Among 11 crystals that contain lead, one with a density of states near the Fermi level of 0.617 states/eV per atom is sought. The tolerance is 0.020 states/eV per atom. Calculations use PBEsol in VASP and cover one candidate per run. The geometries come from a prior relaxation with PBE. Known mean atomic masses of the candidates:

```
candidate	mean atomic mass (u)
WPb2 (P6_222)	199.41
GePb2C (R3m)	124.76
Al2GePbC (P3m1)	69.16
Ni6PbSb (P4/mmm)	85.14
Pd2PbAs2 (P4/nmm)	113.98
Si3Ge3Pb2C2 (R3m)	74.06
ZnIn2PbO6 (P-6m2)	59.82
GaPd3Pb2 (R-3m)	133.90
Na2CdPb (F-43m)	91.40
Au4SnPbP4 (Amm2)	123.77
BaSrSnPbO6 (Pmm2)	64.69
```

Guide for the search: earlier results for crystals that contain lead. In these, the density of states near the Fermi level is mostly higher where the mean atomic mass is higher. The first candidate is Si3Ge3Pb2C2. Its density of states near the Fermi level comes out as 0.211 states/eV per atom. The result falls short. The search moves to a higher mean atomic mass. The candidate is GaPd3Pb2, at 133.90 u. The result is 0.604 states/eV per atom. This is the crystal looked for. The search concludes.